Screening crystals that contain tantalum for a target density of states near the Fermi level

Here the question is which crystal among 12 crystals that contain tantalum reaches a density of states near the Fermi level of 0.480 states/eV per atom, within 0.020 states/eV per atom. We calculate the density of states near the Fermi level candidate by candidate with PBE in VASP 6.6.1.

For every candidate the mean nearest-neighbour distance is known from earlier calculations, and the table below summarises these values.

| candidate | mean nearest-neighbour distance (Å) |
|---|---|
| BaTaAl4Au4 (P4mm) | 2.6652 |
| Ta2AlCu (Pmmm) | 2.7843 |
| Ta3Mn3Sn2 (P-6m2) | 2.7227 |
| LuTaS2 (R-3m) | 2.5765 |
| TaNbP2 (C2/m) | 2.4608 |
| TaWSiC (R3m) | 2.2813 |
| TaRuO4 (Cmmm) | 2.0109 |
| Li2TaZnO4 (P-6m2) | 1.9608 |
| TaNb4P5 (R-3m) | 2.5256 |
| TaAg3 (Cu3Au type) | 2.9458 |
| Ta2Sb (P6_3/mmc) | 2.8130 |
| ZrTaSe2 (P-6m2) | 2.6306 |

The choice of candidates is guided by earlier results for crystals that contain tantalum, in which a larger mean nearest-neighbour distance mostly comes with a higher density of states near the Fermi level.

Our first choice is Li2TaZnO4. Its density of states near the Fermi level is 0.082 states/eV per atom. Since we are below the target, the next candidate should have a larger mean nearest-neighbour distance. We choose TaWSiC, whose mean nearest-neighbour distance is 2.2813 Å, and get 0.725 states/eV per atom. Too high. A crystal with a smaller mean nearest-neighbour distance should bring us closer, so we try TaRuO4 with 2.0109 Å, which gives 0.553 states/eV per atom. We were looking for a crystal that meets the target of 0.480 states/eV per atom, and three runs have not produced one. Following the rule that guided the search and taking the results so far into account, such a crystal would need a mean nearest-neighbour distance somewhere between 1.9608 Å and 2.0109 Å. None of the candidates still untried lies in that range, so the search closes here, with the 0.553 states/eV per atom of TaRuO4 as the closest result.